# Locating a prescribed formation energy among crystals that contain lutetium

We seek, among 10 crystals that contain lutetium, one whose formation energy is -3.3219 eV/atom within 0.1000 eV/atom, calculating the formation energy of one candidate at a time with PBEsol in the unnamed code. Mean nearest-neighbour distance of the candidates, from earlier calculations:

```
candidate            mean nearest-neighbour distance (Å)
LuYSi2O7 (C2)                                       1.74
RbLuAsI (R3m)                                       3.02
LaLuZr2O7 (Imma)                                    2.13
LuScSi2O7 (C2)                                      1.73
LuScNi4O8 (C2/m)                                    1.91
NaLuRhSb (P-42m)                                    2.90
LaLuGa2O6 (R32)                                     2.03
LuNbO4 (I4_1/a)                                     1.94
LuRu3Si2 (P6/mmm)                                   2.52
Ba2LuCu3O6 (P4/mmm)                                 2.06
```

Earlier results for crystals that contain lutetium show that those with a larger mean nearest-neighbour distance mostly have a higher formation energy. This guides the choice among the candidates.

1. Run 1, LuNbO4: -3.1990 eV/atom.
2. Too high, so a crystal with a smaller mean nearest-neighbour distance is next: LuScNi4O8, with mean nearest-neighbour distance 1.91 Å. It gives -1.7533 eV/atom.
3. Result for LuScNi4O8: further from the target, against expectation from mean nearest-neighbour distance. The search continues nonetheless. Since the last result is too high, the next candidate has a smaller mean nearest-neighbour distance: LuScSi2O7, at 1.73 Å, giving -3.2595 eV/atom.

This crystal is the one sought, and the search ends.